This example searches 14 crystals of two elements for a density of 5.06 g/cm³, within 0.60 g/cm³. Using VASP 6.6.1 with optB88-vdW, we calculate the candidates one by one.

Each candidate's mean atomic mass is known in advance. The values are as follows.

```
candidate             mean atomic mass (u)
Cu5Pt3 (R-3m)                        112.9
Zn3Pt (P-6m2)                         97.8
SnO2 (Pbcn)                           50.2
Sb2Te3 (R-3m)                        125.3
Ta3Ir (Pm-3n)                        183.8
ZrRu (CsCl type)                      96.1
MoN (zinc blende)                     55.0
CuI (R3m)                             95.2
MgO2 (Pa-3)                           18.8
Li2Se (antifluorite)                  31.0
AlSb (zinc blende)                    74.4
TiIr3 (Cu3Au type)                   156.1
Ag5Pt3 (R-3m)                        140.6
SiGe (Cm)                             50.4
```

In earlier results for crystals of two elements, the mean atomic mass and the density have mostly risen together, so that a higher mean atomic mass usually means a higher density. We follow this pattern when choosing the next candidate.

Our first choice is Li2Se, and its density turns out to be 2.85 g/cm³. As the value falls short of the target, a crystal with a higher mean atomic mass is chosen next. This is SiGe, at 50.4 u, and the result is 3.82 g/cm³. A linear estimate from the two most recent results suggests a mean atomic mass of roughly 75.2 u. The closest candidate left is AlSb, at 74.4 u, which yields 4.10 g/cm³. A straight line through the last two results puts the target at a mean atomic mass of about 156.7 u. Of the remaining candidates, TiIr3 comes nearest, with 156.1 u, and gives 17.72 g/cm³. Joining the last two results with a straight line points to a mean atomic mass near 80.2 u. The closest remaining candidate is CuI, at 95.2 u, which yields 5.67 g/cm³. After five runs, it is worth taking stock. The rule behind the search, together with the values computed so far, places the wanted mean atomic mass between 74.4 u and 95.2 u. None of the candidates left to try has a value in that interval, so the search stops at this point. Of the crystals computed, CuI came closest, at 5.67 g/cm³.